Calculations with PET-OMAD-S in UPET are used to locate the pressure at which the elastic constant C12 of PbTiO3 (P4mm) equals 157 GPa to within 7 GPa. Runs are available only at 0, 5, 10 and 20 GPa.

We begin at 10 GPa and obtain 143 GPa. The result is below the target. To learn the direction, a run at 0 GPa follows, which gives 100 GPa.

Reversing direction, the run at 20 GPa gives 177 GPa. Neither 10 GPa nor 20 GPa gives a result within the tolerance, although the target of 157 GPa falls between them. These are neighbouring settings, so no other choice remains. The closest result is 143 GPa, for 10 GPa, and a straight line between the two points reaches the target at about 14.1 GPa.

The following table gives every run in the sequence in which it was carried out.

| pressure (GPa) | C12 (GPa) |
|---|---|
| 10 | 143 |
| 0 | 100 |
| 20 | 177 |